### Searching among crystals of space group R-3m that contain chlorine for a crystal with a chosen formation energy

The aim is to find which of 10 crystals of space group R-3m that contain chlorine has a formation energy of -1.19 eV/atom, within 0.04 eV/atom, calculating one candidate at a time with r2SCAN in GPAW. From earlier calculations, volume per atom is already known for each candidate:

```
candidate  volume per atom (Å³)
Cs2ClF                    34.09
CsNaCl2                   30.94
CsICl2                    36.05
Ba2PCl                    35.74
Cs2BrCl                   45.72
KICl2                     32.10
RbICl2                    33.52
Cu2H3ClO3                 10.58
Ba2NCl                    28.09
Li2HCl                    13.21
```

For crystals of space group R-3m that contain chlorine, earlier results indicate that formation energy mostly falls where volume per atom is larger. The search uses this to pick candidates. Starting with RbICl2, the calculation gives -1.31 eV/atom. Too low. Next is CsNaCl2, whose volume per atom of 30.94 Å³ is smaller, with a result of -2.11 eV/atom. Contrary to the rule of thumb, the value for CsNaCl2 lies further off, so volume per atom does not settle everything. The search goes on from here. Since the result is too low, Li2HCl is chosen next for its smaller volume per atom of 13.21 Å³, and it gives -1.17 eV/atom. This crystal is the one that was looked for, and the search ends here.